**A wanted mean nearest-neighbour distance for LuScO3 (P3m1) by adjusting the biaxial strain in the (0001) plane**

Calculations with SevenNet-0 in SevenNet 0.13.0 are used to find the biaxial strain in the (0001) plane at which the mean nearest-neighbour distance of LuScO3 (P3m1) equals 2.158 Å within 0.001 Å. The choice is limited to 0, +1.2, +2.4 and +3.6 %, since calculations are possible at these settings and at no others.

The first run, at +2.4 %, gives 2.175 Å.

It is known that stretching a crystal usually moves its atoms apart. Because the current value is too high, the next run used +1.2 % and obtained 2.167 Å.

A straight line through the last two runs reaches the target at about -0.1 %. The nearest available setting, 0 %, gives 2.158 Å.

That result is within the tolerance, and the search stops after three runs.